Target for Na3VAs2Cl2 (Fmm2): a volume per atom of 23.261 Å³, within 0.300 Å³. I vary the pressure and calculate each setting with PBE in VASP 6.6.1. The settings available to me are 0, 0.5, 1 and 2 GPa, and no others.

Starting point: 0 GPa, giving 29.677 Å³.

Pressure lowers the volume per atom. With the current value too high, that points me to 0.5 GPa, and the run there gives 24.646 Å³.

Closer, but not there yet. I go on to 2 GPa, which gives 23.165 Å³.

That is within the tolerance, so I stop here after three runs.

Interpolated between the runs, the value would be exactly 23.261 Å³ at roughly 1.903 GPa.